Search among films that contain aluminium for a target electron affinity

Calculations with HSE06@PBE in GPAW 26.7.0 are made for one candidate at a time, to find which of 11 films that contain aluminium has an electron affinity of 4.90 eV within 0.06 eV. Structures relaxed previously with PBE were used for these calculations. Earlier calculations give the following values of the band gap for the candidates.

```
candidate	crystal structure	film	band gap (eV)
Ga3AlN4(11-20)	P3m1	4.8 Å	2.524
InAlSb2(11-20)	R3m	9.1 Å	1.351
Al2InSb3(11-20)	P3m1	6.7 Å	0.657
Al3B3SbN5(11-20)	–	9 Å, Sb at the surface	1.903
AlP(110)	zinc blende	3.9 Å	3.107
Al2AsP(11-20)	R3m	6.0 Å	1.014
Al3B3PN5(11-20)	–	9 Å, P at the surface	2.872
AlAgO2(11-20)	R-3m	4.4 Å	2.781
Al4SbAs3(010)	Cm	10.4 Å	1.310
Al5GaAs6(10-10)	P31m	6.1 Å	1.552
KAlMo2O8(10-10)	P-3m1	4.9 Å	1.986
```

Earlier results for films that contain aluminium show that a larger band gap mostly goes with a smaller electron affinity. This is used to guide the choice. The search starts with Al3B3PN5(11-20), giving 3.27 eV. The value lies below the target. The next candidate, Al2AsP(11-20), has a smaller band gap (1.014 eV) and yields 4.86 eV. This crystal is therefore the one sought, and the search is ended.